Here the task is to find, among 8 films with (110) faces, a crystal with an electron affinity of 1.0 eV, within 0.1 eV. The electron affinity is calculated in VASP with r2SCAN, candidate by candidate. The structures entering these calculations are those obtained earlier by relaxation with PBEsol.

Earlier calculations give the band gap of each candidate, as listed below.

```
candidate	crystal structure	film	band gap (eV)
SiGe7(110)	C2/m	13.0 Å, H-capped	0.8
GeSn(110)	zinc blende	10.8 Å, H-capped	0.8
NbGaO4(110)	C2/m	10.8 Å	3.8
La2YCu3O6(110)	C2/m	3.6 Å	2.1
InAs(110)	–	13 Å, As at the surface	0.9
LiZnP(110)	–	8 Å, Li at the surface	1.6
SrO(110)	rock salt	3.6 Å	2.3
In5Sb2As3(110)	–	11 Å, Sb at the surface	0.7
```

The choice of candidates rests on earlier results for films with (110) faces: in these, a larger band gap usually comes with a smaller electron affinity. SiGe7(110) is taken first, with a result of 3.7 eV. The value exceeds the target, so the search moves to a larger band gap, taking SrO(110) (2.3 eV). Its result is 1.0 eV. With this result the search is complete after two runs, and this crystal is the one sought.